I used PBE+D3(BJ) in GPAW to find which of 12 crystals of three elements reaches a minimum direct gap of 0.42 eV. The tolerance was 0.07 eV, and each run covered one candidate. The mean nearest-neighbour distance of every candidate is already known from earlier calculations. I have listed them below.

\begin{tabular}{lrr}
\hline
candidate & structure & mean nearest-neighbour distance (Å) \\
\hline
Ga3AlAs4 & P3m1 & 2.46 \\
Bi4Te3S3 & Cm & 2.92 \\
MoSeS & C2/m & 2.44 \\
InBrO & Pmmn & 2.33 \\
ZnCdSe2 & R3m & 2.50 \\
Ca2Sb2Te5 & P-3m1 & 3.07 \\
AuBiCl4 & C2/m & 2.70 \\
SbAsF6 & Pm & 1.88 \\
Al3SbAs2 & P3m1 & 2.49 \\
SiPbP2 & P3m1 & 2.35 \\
NbBr2Cl2 & Cm & 2.44 \\
AlCuSe2 & I-42d & 2.41 \\
\hline
\end{tabular}

Earlier results for crystals of three elements show that those with a larger mean nearest-neighbour distance mostly have a smaller minimum direct gap. I used that to choose among the candidates.

MoSeS came first. Its minimum direct gap is 1.33 eV. Too high, so I picked ZnCdSe2, whose mean nearest-neighbour distance is larger at 2.50 Å. Its result is 0.71 eV. The result is above the target. I moved to a crystal with a larger mean nearest-neighbour distance, AuBiCl4 with 2.70 Å. It comes out at 1.09 eV. AuBiCl4 took the result further from the target. That shows the mean nearest-neighbour distance is only a rough guide. To bring the result down, I turned to Bi4Te3S3, which has a larger mean nearest-neighbour distance of 2.92 Å. Its result is 0.45 eV. That matches the target of 0.42 eV. The search ends with this crystal, after four runs.